Suppose we need the elastic constant C11 of GaAlN2 (P4/mmm) to be 597.7 GPa, to within 10.0 GPa. At which biaxial strain in the (001) plane does that happen? Calculations with PBEsol in Quantum ESPRESSO can tell us. In this tutorial, the only settings we can run are -2.4, -1.2, 0, +1.2 and +2.4 %.

Starting at 0 %, the result is 547.5 GPa. This value is below the target, and one point alone does not show the direction to move. A second run at +2.4 % gives 452.4 GPa. Using a straight line through the two latest results, the estimate is about −1.3 %. The closest setting we can use is −1.2 %, and it yields 601.7 GPa. We are now within the tolerance, which ends the search after three runs.